### Tuning LaTaSi2O8 (I-4m2) to a chosen mean nearest-neighbour distance by varying the pressure

This search asks which pressure gives LaTaSi2O8 (I-4m2) a mean nearest-neighbour distance of 1.739 Å, within 0.001 Å. The calculations are done with r2SCAN in the unnamed plane-wave code. Runs can be done at 0, 2.5, 5 and 7.5 GPa, but not at any setting in between or beyond.

A first calculation at 7.5 GPa yields 1.722 Å. The value we have is too low, and we know that pressure usually brings the atoms closer together. That points us to 2.5 GPa. This run gives 1.733 Å.

A straight line through the last two runs reaches the target at about -0.2 GPa. The nearest available setting is 0 GPa, which gives 1.739 Å. That meets the target of 1.739 Å. The search is complete after three runs.

The runs discussed so far are summarised below in the order they were done.

| pressure (GPa) | mean nearest-neighbour distance (Å) |
|---|---|
| 7.5 | 1.722 |
| 2.5 | 1.733 |
| 0 | 1.739 |